# Screening crystals of three elements for a given maximum zone-centre phonon frequency without LO shift

The aim was to find, among 8 crystals of three elements, a crystal whose maximum zone-centre phonon frequency without LO shift is 173.2 cm⁻¹ to within 20.0 cm⁻¹. Each candidate was calculated separately using PBEsol in VASP 6.6.1.

The mean atomic mass is already known for all candidates:

```
candidate,mean atomic mass (u)
K2PdO2 (Immm),43
K6Br3N (Fm-3m),49
Al4Sb3P (Pmm2),63
YIn3N4 (R-3m),61
ZrInAu2 (Heusler),150
AlIn2As3 (I-4m2),80
Al3AsP2 (Imm2),36
BaHF (half-Heusler),52
```

Earlier results for crystals of three elements show that those with a higher mean atomic mass mostly have a lower maximum zone-centre phonon frequency without LO shift, and this is used to guide the choice of candidates.

The first candidate is BaHF, with a calculated maximum zone-centre phonon frequency without LO shift of 745.7 cm⁻¹. The value is too high. Moving to a higher mean atomic mass, the next candidate was AlIn2As3, with 80 u, and it gave 342.0 cm⁻¹. That is too high, so the next candidate should have a higher mean atomic mass: ZrInAu2, at 150 u. It gave 135.5 cm⁻¹. I have to report that the search did not turn up the crystal. From the data collected so far, and following the selection rule, its mean atomic mass ought to lie between 80 u and 150 u. No candidate that has not yet been tried sits in that window. For reference, the closest result was 135.5 cm⁻¹ for ZrInAu2.